Looking among crystals that contain copper for one with a given mean nearest-neighbour distance

The search covers 15 crystals that contain copper, looking for a mean nearest-neighbour distance of 2.167 Å within 0.020 Å, and each candidate is calculated individually with PBEsol in GPAW 26.7.0. The mean atomic mass, known beforehand for all candidates, is given in the table below.

| candidate | structure | mean atomic mass (u) |
|---|---|---|
| HfCd2Cu4SnS8 | Amm2 | 64.54 |
| Li2InCu | Heusler | 48.06 |
| In8Cu5Au3 | P-3m1 | 114.20 |
| Al2CuRu | P4/mmm | 54.64 |
| CuSn2 | Cmmm | 100.32 |
| AlNiCu2 | P2/m | 53.19 |
| Rb2CuBiF6 | P4/mmm | 55.75 |
| GaCuSe2 | P-4m2 | 72.80 |
| AlCu | CsCl type | 45.26 |
| CuAuBi | P4/nmm | 156.50 |
| CuAuSb2 | P-3m1 | 126.01 |
| Al2CuSiN4 | P-6m2 | 25.20 |
| KTiCuN2 | P-4m2 | 35.70 |
| Cu2RuMo | P4/mmm | 81.03 |
| Cu3Pb | P-6m2 | 99.46 |

Earlier results for crystals that contain copper show that those with a higher mean atomic mass mostly have a larger mean nearest-neighbour distance, which helps guide the choice of the next candidate. For the first candidate, Al2CuRu, the calculated mean nearest-neighbour distance is 2.566 Å. The result is too high, so a crystal whose mean atomic mass is lower comes next. That is Al2CuSiN4 (25.20 u), which gives 1.874 Å. A linear estimate from the last two results points to a mean atomic mass of roughly 37.67 u. The nearest remaining crystal is KTiCuN2 (35.70 u), and its result is 2.166 Å. This is the one we were after, which ends the search after three runs.